The aim here is to find the pressure at which Lu2Al8Co (P4/mmm) has a mean nearest-neighbour distance of 2.635 Å to within 0.005 Å. We address this with PET-OMat-S in UPET 0.3.1. Runs are available at 0, 3, 6 and 12 GPa and at no other settings.

Our first calculation was done at 0 GPa. It yields 2.729 Å. The value so far is too high. Since pressure usually brings the atoms closer together, the next run moved to 6 GPa, which gave 2.677 Å. From a straight line through the last pair of results, the target should be reached near 10.8 GPa. The nearest setting available to us is 12 GPa, and it yields 2.635 Å. That result lies within the tolerance, and no further runs were needed. The search took three runs in total.